Searching among crystals that contain selenium for a crystal with a chosen maximum zone-centre phonon frequency without LO shift

Among 13 crystals that contain selenium, one with a maximum zone-centre phonon frequency without LO shift of 267 cm⁻¹ within 7 cm⁻¹ is sought. The calculations use LDA in CP2K, one candidate at a time. Listed here is mean nearest-neighbour distance for the candidates, as found in earlier calculations.

| candidate | mean nearest-neighbour distance (Å) |
|---|---|
| Pb2SeS (P4/mmm) | 2.9541 |
| SbAsTe2Se (P2_1/m) | 2.8336 |
| SnSb2Te2Se2 (R3m) | 2.9012 |
| MoTeSe (R3m) | 2.5841 |
| GeSn2Se6 (P-31m) | 2.5956 |
| Ge4Te3Se (C2/m) | 2.8560 |
| InSbTe2Se (P2_1/m) | 2.8500 |
| ZnPbSe2 (P-4m2) | 2.5575 |
| AlGaCu2Se4 (I-4) | 2.3805 |
| CdHgSeS (R3m) | 2.5420 |
| Mo2TeSe2S (P3m1) | 2.5074 |
| Cu2ZnSnSe4 (I-4) | 2.4023 |
| ZnSnTeSe (Pm) | 2.5400 |

For crystals that contain selenium, earlier results indicate that maximum zone-centre phonon frequency without LO shift mostly falls where mean nearest-neighbour distance is larger. The search uses this to pick candidates.

For the first candidate, Pb2SeS, the maximum zone-centre phonon frequency without LO shift comes out at 110 cm⁻¹.

Too low. Next is GeSn2Se6, whose mean nearest-neighbour distance of 2.5956 Å is smaller, with a result of 262 cm⁻¹.

That matches 267 cm⁻¹ closely enough, so the search stops after two runs.